At which biaxial strain in the (0001) plane does the minimum direct gap of Na3ICl2 (P-3m1) come to 5.16 eV, within 0.01 eV? We answered this with G0W0@LDA calculations in ABINIT. The crystal structures had been relaxed beforehand with PBE. Only 0, +0.8, +1.6 and +2.4 % are available as settings for the runs.

A first calculation at +0.8 % yields 5.07 eV. Too low. The next run, at +1.6 %, shows which way to go: it gives 5.12 eV.

A straight line through the last two runs reaches the target at about +2.24 %. The nearest available setting is +2.4 %, which gives 5.17 eV. The search stops here, since the result matches 5.16 eV within the tolerance.